The task is to pick out, from 10 crystals that contain carbon, a crystal whose minimum direct gap is 1.3 eV within 0.1 eV. Candidates are run one after another with r2SCAN+rVV10 in VASP. Structures were relaxed beforehand with PBEsol. The mean atomic mass of each candidate is already known:

```
candidate,structure,mean atomic mass (u)
GeSn6C5,R3,70.4
KSeCN,Pbcm,36.0
Si6GeC5,R3,25.1
SnC,wurtzite,65.4
SiC,R3m,20.0
CsCSN,Pnma,47.7
SiC,wurtzite,20.0
K2CaC2O6,R-3m,21.7
CaCS3,R-3c,29.7
ZrSi3C4,R3m,27.9
```

Past results for crystals that contain carbon: where the mean atomic mass is higher, the minimum direct gap is mostly smaller. Choosing candidates on that basis.

Run 1: K2CaC2O6, with a minimum direct gap of 5.0 eV.

Result above target. Next candidate SnC, whose mean atomic mass of 65.4 u is higher. It gives 1.2 eV.

This crystal meets the target of 1.3 eV. Search ended after two runs.